This search aims to identify, among 10 crystals that contain selenium, one whose width of the top valence band equals 1.57 eV within 0.08 eV. The width of the top valence band of each candidate is computed individually with PBEsol in the unnamed plane-wave code.

The following table gives, for each candidate, the volume per atom taken from earlier calculations.

```
candidate	volume per atom (Å³)
BeSe (zinc blende)	16.9
MoSe2 (2H-MoS2 type)	18.6
K2Se (antifluorite)	36.7
SiSe2 (Ibam)	28.6
CdIn2Se4 (P-42m)	28.2
ZnSe (zinc blende)	22.4
GaCuSe2 (chalcopyrite)	21.5
WSe2 (2H-MoS2 type)	18.7
SnSe (GeS type)	24.5
Ga2Se3 (Cc)	24.3
```

Earlier results for crystals that contain selenium show that those with a larger volume per atom mostly have a smaller width of the top valence band. This guides the choice of candidates. Beginning with GaCuSe2, the calculation yields a width of the top valence band of 1.02 eV. This is below the target, so a crystal with a smaller volume per atom is taken next. The choice is MoSe2, whose volume per atom is 18.6 Å³, and it gives 1.53 eV. The result matches the target of 1.57 eV within the tolerance, so this crystal is the one sought, found after two runs.